A formation energy of -0.187 eV/atom, to within 0.040 eV/atom, is wanted from among 11 crystals of space group I-42m. The formation energy is worked out in GPAW 26.7.0 with PBE, one crystal at a time. Known in advance for every candidate is its mean atomic mass, given here.

| candidate | mean atomic mass (u) |
|---|---|
| GeNi2O4 | 36.3 |
| Zn2GaCuSe4 | 72.5 |
| Zn2AlCuSe4 | 67.1 |
| GaCd2CuSe4 | 84.2 |
| La2CrO6 | 47.3 |
| CdCu2PbTe4 | 119.6 |
| MgGa2Se4 | 68.5 |
| TiAu4S4 | 107.1 |
| BaZrAl2S6 | 47.5 |
| NaMn2InSe4 | 70.4 |
| CaRu2PbO6 | 54.5 |

In earlier results for crystals of space group I-42m, the formation energy was mostly higher where the mean atomic mass was higher. This rule, limited to crystals of space group I-42m, informs the selection.

MgGa2Se4 is calculated first and gives -0.782 eV/atom. Too low. The next candidate should have a higher mean atomic mass, so GaCd2CuSe4 (84.2 u) is tried. It gives -0.540 eV/atom. A straight line through the last two results puts the target at a mean atomic mass of about 107.1 u. Of those left, TiAu4S4 comes nearest (107.1 u) and gives -0.257 eV/atom. Joining the last two points with a straight line gives a mean atomic mass near 112.8 u. CdCu2PbTe4, with 119.6 u, is nearest among the rest and gives -0.185 eV/atom. This is the crystal that was looked for, so the search ends here.